## Selection from crystals that contain thorium on the basis of electronic permittivity

Among 9 crystals that contain thorium, the one with an electronic permittivity of 2.55, within 0.20, was sought. The electronic permittivity was calculated for one candidate at a time at the PBEsol level with the unnamed code.

The minimum direct gap of each candidate, as known from earlier calculations, is listed in the following table.

| candidate | structure | minimum direct gap (eV) |
|---|---|---|
| ThTi2O6 | C2/m | 3.270 |
| ThZr2O6 | C2/m | 4.627 |
| ThLi2N2 | P-3 | 2.247 |
| Th2SN2 | I4/mmm | 1.857 |
| ThRb2F6 | P-62m | 6.532 |
| ThCuAgS3 | Cmcm | 1.718 |
| ThO2 | rutile | 4.207 |
| ThSiO4 | I4_1/amd | 5.074 |
| ThO2 | Pnma | 3.418 |

Earlier results for crystals that contain thorium show that those with a larger minimum direct gap mostly have a lower electronic permittivity. This trend was used to guide the choice of candidates. Initially, ThCuAgS3 was calculated, and its electronic permittivity was found to be 9.04. As the value was too high, ThRb2F6 was taken next because of its larger minimum direct gap of 6.532 eV. A value of 2.42 was obtained. With 2.42, ThRb2F6 satisfies the target of 2.55, and the search was concluded after two runs.